We want to know the thickness of a film with (11-20) faces for which the mean nearest-neighbour distance of TiV2C2 (R-3m) comes to 1.977 Å within 0.001 Å. Calculations with PBEsol, carried out in the unnamed plane-wave code, will tell us. You are limited to the settings 5.9, 7.3, 8.8 and 10.3 Å, and no runs can be made at values in between.

A first run at 5.9 Å gives a value of 1.948 Å. Run one took an extreme setting and fell short. Settings on one side are all that is left. Trying 7.3 Å gives 1.958 Å. We are closer now, but not yet there, so we continue in the same direction to 8.8 Å and obtain 1.968 Å. That moved us towards the target without reaching it, so the next run is further on, at 10.3 Å. It gives 1.976 Å. This result is within the tolerance, which completes the search.

The table below lists every run described above, in the order in which it was carried out.

| thickness (Å) | mean nearest-neighbour distance (Å) |
|---|---|
| 5.9 | 1.948 |
| 7.3 | 1.958 |
| 8.8 | 1.968 |
| 10.3 | 1.976 |